Using Quantum ESPRESSO with PBEsol, we change the biaxial strain in the (0001) plane for SiGe2Sn (P3m1) until its density lies within 0.01 g/cm³ of 4.79 g/cm³. No setting other than -1.5, -0.75, 0, +0.75 and +1.5 % can be run.

Starting point: 0 %, giving 4.91 g/cm³. The current result is too high. Because stretching a crystal usually lowers its density, the step goes to +0.75 %. It gives 4.85 g/cm³. A straight line through the last two runs reaches the target near +1.50 %. The nearest available setting is +1.5 %, which gives 4.79 g/cm³. That meets the target 4.79 g/cm³ within the tolerance. Search complete after three runs.

For reference, the following table collects the runs described above in the order in which they were made.

```
strain (%)  density (g/cm³)
0                      4.91
0.75                   4.85
1.5                    4.79
```